## Density of Lu2YScO6 (R32) as a function of pressure

We search for the pressure that brings the density of Lu2YScO6 (R32) to 7.20 g/cm³. The tolerance is 0.03 g/cm³. All runs use PBE in CP2K 2026.2. Runs are possible only at 0, 3, 6 and 12 GPa.

First run: at 0 GPa, the value is 6.89 g/cm³. The current value is too low. The next setting follows from physics, because pressure raises the density. We choose 3 GPa. It yields 7.05 g/cm³. The last two runs, joined by a straight line, hit the target near 5.8 GPa. The closest available setting is 6 GPa, which gives 7.20 g/cm³. This result meets the target. The search stops after three runs.